The density of La3Si2 (P4/mbm) should come to 5.653 g/cm³, within 0.006 g/cm³. The question is which biaxial strain in the (001) plane achieves this. Runs with SevenNet-l3i5 in SevenNet are used to find out. The search is limited to -2.4, -1.6, -0.8 and 0 %. Runs cannot be made at any other setting.

First run: at 0 %, the value is 5.616 g/cm³. So far the result is too low. Since stretching a crystal usually lowers its density, the search moves to -1.6 %. That run gives 5.692 g/cm³.

The last two runs suggest, on a straight line, a setting of about -0.78 %. The nearest available one is -0.8 %. At -0.8 %, the value is 5.653 g/cm³. The target is met. The search ends here, after three runs.